Adjusting pressure to reach a target density in CdSnO2 (P4/nmm)

The aim of this series is to determine at which pressure the density of CdSnO2 (P4/nmm) reaches 5.71 g/cm³, within 0.02 g/cm³. Calculations with PBEsol in VASP are used to answer this. The runs are restricted to 0, 1.5, 3, 4.5 and 6 GPa, and no other settings are available.

The initial run was made at 0 GPa and produced 5.58 g/cm³.
It is established that pressure raises the density. Given that the value so far is too low, the next setting to examine is 3 GPa, and its result is 5.84 g/cm³.
On a straight-line estimate through the last two results, the target lies at about 1.5 GPa. The next run was therefore made at 1.5 GPa, the nearest possible setting, and gave 5.72 g/cm³.
This lies within the tolerance of the target, and the search is concluded after three runs.

The runs described above are listed below in the order in which they were carried out.

```
pressure (GPa)  density (g/cm³)
0                          5.58
3                          5.84
1.5                        5.72
```